**Selecting a crystal by ionisation energy from films that contain cadmium**

The goal is an ionisation energy of 4.7 eV, with a tolerance of 0.1 eV. We go through 13 films that contain cadmium one at a time and calculate the ionisation energy with PBE in GPAW. Before these calculations, we relax all crystal structures with PBEsol.

Earlier calculations give the band gap of each candidate, as listed below.

```
candidate            crystal structure                    film  band gap (eV)
ZnCdSe2(11-20)                     R3m                   8.3 Å          1.634
CdTe(110)                  zinc blende                  13.8 Å          1.318
Cd2TeSe(11-20)                    P3m1                   6.7 Å          1.741
Cd3Se2S(10-10)                       –  11 Å, S at the surface          1.340
Cd2Si2SbP3(11-20)                    –  8 Å, Sb at the surface          0.420
MgCdSe2(11-20)                    R-3m                   3.9 Å          1.269
Zn2CdTe3(100)                    I-4m2                  11.0 Å          1.545
Zn5Cd3Sn2O10(11-20)                  –  8 Å, Sn at the surface          1.394
Cd4Se3S(10-10)                       –  15 Å, S at the surface          1.135
ZnCd3HgTe5(010)                     Cm                   6.8 Å          1.467
CaCdGeP2(11-20)                 P6_3mc                   4.0 Å          0.581
Zn2CdHgS4(11-20)                  P3m1                   3.9 Å          2.585
Cd5SeS4(100)                      Imm2                   4.2 Å          2.261
```

The search draws on earlier results for films that contain cadmium, which show that a larger band gap mostly comes with a higher ionisation energy.

1. We start with Zn2CdTe3(100), which gives 5.1 eV.
2. To bring the result down toward the target, we choose a smaller band gap: Cd4Se3S(10-10) with 1.135 eV, giving 5.8 eV.
3. The value for Cd4Se3S(10-10) departs from the target instead of approaching it, so the band gap alone does not guide the search reliably. Further candidates follow. Since the value is too high, the next choice is Cd2Si2SbP3(11-20), with a smaller band gap of 0.420 eV. The calculation returns 4.8 eV.

This crystal is the one the search looks for, so the search ends here.